Our task is to find the share of Ni replaced by Pt that brings the volume per atom of AlNi (CsCl type) to 13.8 Å³, within 0.1 Å³. Each trial is a calculation with PBEsol, run in VASP 6.6.1. Only a fixed set of settings can be run: 0, 25, 50, 75 and 100 %.

A first calculation at 0 % gives 11.7 Å³. The opening run, at one extreme of the settings, fell short of the target. Because of this, only settings on one side are left. We try 50 % next and obtain 13.2 Å³. The last two runs define a straight line. It meets the target at about 70 %, so we take the nearest setting, 75 %. The result is 13.8 Å³. That value is near enough to the target, so we stop after three runs.